This section asks what biaxial strain in the (001) plane brings the volume per atom of Ga2CdSe4 (I-4) to 26.666 Å³. A tolerance of 0.040 Å³ applies, and the calculations use r2SCAN in VASP. Runs can be carried out at 0, +1.5, +3 and +4.5 %, and at no other setting.

The search begins at 0 %, which yields 26.099 Å³. So far the value is too low. The relevant fact is that stretching a crystal usually gives it more volume. Accordingly, +3 % is tried next. Its result is 26.684 Å³. With this value the target is reached within the tolerance. The search is complete. The exact target of 26.666 Å³ would correspond to about +2.91 %, by interpolation between the runs.